# Adjusting biaxial strain in the (0001) plane to reach a target mean nearest-neighbour distance in KCu4As2 (R-3m)

At which biaxial strain in the (0001) plane does KCu4As2 (R-3m) have a mean nearest-neighbour distance of 2.583 Å, to within 0.002 Å? Calculations with PBE in VASP 6.6.1 are used to answer this. Runs are possible only at the following settings: -1.5, 0, +1.5 and +3 %.

A first run at 0 % comes out at 2.601 Å.

Our value at this stage is too high, and stretching a crystal usually moves its atoms apart. The next setting is therefore -1.5 %, with a result of 2.583 Å. Being within the tolerance, this result concludes the search.